Matching a wanted maximum gap near the Fermi level within selenium-doped crystals

Target: a maximum gap near the Fermi level of 1.0 eV within 0.1 eV, among 13 selenium-doped crystals. Each candidate is calculated in turn with r2SCAN+D3(BJ) in the unnamed code. For each candidate, the change in volume per atom from earlier calculations is as follows.

| candidate | crystal structure | defect | change in volume (%) |
|---|---|---|---|
| SiS2 | CdI2 type | Se-doped, cell of 54 atoms | 0.6 |
| HfS2 | CdI2 type | Se-doped, cell of 27 atoms | 0.8 |
| Sb2Te3 | R-3m | Se-doped, cell of 35 atoms | −0.1 |
| Mo2SBr2 | Cmcm | Se-doped, cell of 30 atoms | −1.7 |
| SrSiO3 | cubic perovskite | Se-doped, cell of 40 atoms | 10.6 |
| GaP | zinc blende | Se-doped, cell of 32 atoms | 1.8 |
| LuYO2F2 | R3m | Se-doped, cell of 24 atoms | 19.3 |
| GaB5As6 | Cm | Se-doped, cell of 36 atoms | 0.4 |
| HfNb3O6 | R-3 | Se-doped, cell of 40 atoms | 2.3 |
| Bi2Te3 | R-3m | Se-doped, cell of 35 atoms | −0.8 |
| GeO2 | P4_2/mnm | Se-doped, cell of 48 atoms | 1.6 |
| CdCu2SiS4 | Pmn2_1 | Se-doped, cell of 32 atoms | 1.0 |
| BiI | C2/m | Se-doped, cell of 24 atoms | −2.4 |

For selenium-doped crystals, earlier results link a larger change in volume per atom mostly to a larger maximum gap near the Fermi level. The search uses this to choose candidates.

The search starts with Se-doped GaB5As6, whose maximum gap near the Fermi level comes out as 0.4 eV.

Too low. Next is Se-doped HfNb3O6, whose change in volume per atom is larger at 2.3 %, giving 1.1 eV.

The result is within the tolerance, and this crystal is the one sought.